Finding the biaxial strain in the (0001) plane at which GaBP2 (R3m) reaches a given volume per atom

To find the biaxial strain in the (0001) plane that gives GaBP2 (R3m) a volume per atom of 15.9 Å³ within 0.1 Å³, I ran LAK calculations in VASP 6.6.1. We can only run the calculations at -4.5, -3, -1.5 and 0 %.

The first run, at −4.5 %, gives 15.1 Å³. The value so far is too low. Since stretching a crystal usually gives it more volume, the next run was −3 %, which gave 15.5 Å³. A straight line through the last two runs reaches the target at about −1.5 %. The nearest available setting is −1.5 %, which gives 15.9 Å³. This lies within the tolerance of the target, which ends the search.